We search for the share of Mg replaced by Be at which the lattice parameter a of MgTe (wurtzite) reaches 4.545 Å within 0.004 Å, computing each run with HSE06 in VASP. The setup permits runs at 0, 4.17, 6.25 and 12.5 %. No intermediate or further settings enter the calculation.

Starting at 12.5 %, we find 4.493 Å. The value from the first run is too low. That run used an extreme setting, so the search moves to the one side left open and tries 4.17 %. The result is 4.546 Å. With this result inside the tolerance around the target of 4.545 Å, the search concludes after two runs. Interpolating between the runs, we place exactly 4.545 Å at about 4.33 %.